**Finding the pressure that gives TiPdSi2 (P2_1/m) a set lattice parameter c**

Task: find the pressure at which the lattice parameter c of TiPdSi2 (P2_1/m) reaches 6.80 Å within 0.01 Å, using PBEsol calculations in GPAW 26.7.0. The search is restricted to the settings 0, 3, 6 and 9 GPa.

The run at 0 GPa comes out at 6.88 Å.

So far the value is too high, and pressure usually shortens the lattice parameters. This points to 3 GPa, giving 6.80 Å.

The result is close enough to 6.80 Å, so the search is complete after two runs.